A target surface energy among films with (010) faces

The task is to pick from 13 films with (010) faces the one whose surface energy is 0.7 J/m², to within 0.1 J/m². Each candidate in turn is calculated with optB88-vdW, using CP2K 2026.2. We already know the mean nearest-neighbour distances from earlier calculations. They are:

```
candidate         crystal structure    film  mean nearest-neighbour distance (Å)
LaCO(010)                      C2/m   5.9 Å                               1.9649
Sc2GeTe2Se2(010)               Imm2   8.7 Å                               2.6875
CsI3(010)                      Pnma  10.2 Å                               3.2073
SnS(010)                       Pnma   8.0 Å                               2.5818
PtI2(010)                    P2_1/c  12.8 Å                               2.6494
TiWO4(010)                     Cmmm  10.3 Å                               1.9430
Al4SbAs2P(010)                   Cm   4.1 Å                               2.4029
YIrC2(010)                     Amm2  11.6 Å                               1.8465
TiGe2(010)                     Fddd  10.7 Å                               2.6405
ZrTiO4(010)                P2_12_12  12.8 Å                               1.9240
Nb2AsP(010)                    Imm2   5.1 Å                               2.5391
Li2O(010)                      Pnma   7.7 Å                               1.8960
RbAuI3(010)                    C2/m  11.8 Å                               2.8970
```

A guide for films with (010) faces: when the mean nearest-neighbour distance is larger, the surface energy is mostly lower. Earlier results show this.

Starting with TiWO4(010), we obtain 1.1 J/m². We need to come down, so we choose LaCO(010), whose mean nearest-neighbour distance is larger, at 1.9649 Å. This gives 1.1 J/m². The result exceeds the target, so a larger mean nearest-neighbour distance is needed. Al4SbAs2P(010) has 2.4029 Å and gives 0.7 J/m². The target was 0.7 J/m², and this crystal meets it. We stop after three runs.